The task: find the thickness of a film with (110) faces that gives YAg (CsCl type) a work function of 3.339 eV, within 0.004 eV. We calculate with r2SCAN in VASP. We restrict the search to the settings we can compute, which are 7.6, 10.1, 12.7 and 15.2 Å.

Run one uses 7.6 Å and yields 3.278 eV. With the first run placed at the extreme end of the range and its result too low, the search could only move in one direction. 12.7 Å was therefore tried next, giving 3.349 eV. The results at 7.6 Å and 12.7 Å bracket the target. The next run, at 10.1 Å, lies between them and yields 3.339 eV. That is close enough to 3.339 eV, and we stop here after three runs.